Selecting copper-doped crystals by their substitution energy

The aim was to find which of 13 copper-doped crystals has a substitution energy of 2.642 eV, within 0.200 eV. Candidates were calculated one after another using MACE-MPA-0 in MACE 0.3.16.

For each candidate, the distance to the site's neighbours has been calculated previously. The values are collected below.

```
candidate     crystal structure                      defect  mean distance to neighbours (Å)
Co3NiSi4                     R3  Cu-doped, cell of 32 atoms                             2.55
MnAlCo2                 Heusler  Cu-doped, cell of 32 atoms                             2.49
PdPtS2                     Pmm2  Cu-doped, cell of 32 atoms                             2.33
CaMgF4                   I4_1md  Cu-doped, cell of 24 atoms                             2.12
PdPtSi             half-Heusler  Cu-doped, cell of 24 atoms                             2.47
PdSe                     P4_2/m  Cu-doped, cell of 32 atoms                             2.47
BaPtSb                    P-6m2  Cu-doped, cell of 24 atoms                             2.62
MgBe3O4                   I-42m  Cu-doped, cell of 64 atoms                             1.96
MgCd3S4                     R3m  Cu-doped, cell of 32 atoms                             2.39
MgZn5Se3S3                 P3m1  Cu-doped, cell of 36 atoms                             2.40
CoNiSi4                  P4/mmm  Cu-doped, cell of 24 atoms                             2.42
Ni4Pt4Si5Ge3                 Pm  Cu-doped, cell of 32 atoms                             2.61
ScTaPb2O6                  Amm2  Cu-doped, cell of 40 atoms                             2.14
```

The search is guided by a trend seen in earlier results for copper-doped crystals. In these, a larger distance to the site's neighbours is mostly accompanied by a lower substitution energy. For the first candidate, Cu-doped MgZn5Se3S3, the substitution energy came out as 1.233 eV. Since the value was below the target, we chose a crystal with a smaller distance to the site's neighbours. The choice was Cu-doped PdPtS2, at 2.33 Å, which gave 0.597 eV. The value for Cu-doped PdPtS2 moved away from the target, which the rule of thumb did not predict. Other factors besides the distance to the site's neighbours are involved. With the result below the target, we turned to Cu-doped CaMgF4, whose distance to the site's neighbours of 2.12 Å is smaller. It yielded 7.261 eV. The last result exceeded the target. We therefore moved to a larger distance to the site's neighbours and calculated Cu-doped ScTaPb2O6 (2.14 Å), obtaining 2.526 eV. It is therefore the crystal that was looked for. The search required four runs.